## Surface energy across films that contain cadmium: progress toward a match

Which of 12 films that contain cadmium has a surface energy of 1.704 J/m², within 0.030 J/m²? To answer this, we calculated the surface energy of the candidates one at a time, with PBEsol in Quantum ESPRESSO.

Previous calculations provide the mean nearest-neighbour distance for all candidates, which are summarised in the table that follows.

```
candidate,crystal structure,film,mean nearest-neighbour distance (Å)
CdO(110),zinc blende,9.0 Å,2.141
CdPb3S4(11-20),R-3m,4.1 Å,2.626
HgCdSe2(11-20),P3m1,4.3 Å,2.555
ZnCdSe2(11-20),R3m,6.2 Å,2.451
InCd2CuS4(100),I-42m,14.1 Å,2.368
Cd2HgSe2S(100),Imm2,6.4 Å,2.548
Zn2Cd3Se2S3(11-20),R3m,6.1 Å,2.379
Cd3Te2Se(010),Imm2,20.2 Å,2.689
Zn2CdO3(110),I4/mmm,9.0 Å,2.118
MgCd2AsP(11-20),P3m1,6.3 Å,2.613
Mg2ZnCdO4(11-20),R-3m,7.7 Å,2.072
ZnCd2Te3(110),Cmc2_1,4.4 Å,2.631
```

Among films that contain cadmium, a larger mean nearest-neighbour distance has generally gone together with a lower surface energy in earlier results, so the search was steered accordingly.

The search opened with Zn2CdO3(110), which gave 0.516 J/m². Since the value lay below the target, the next candidate was Mg2ZnCdO4(11-20), which has a smaller mean nearest-neighbour distance of 2.072 Å, and its calculation returned 1.716 J/m². This is the crystal that was sought, so the search ended here after two runs.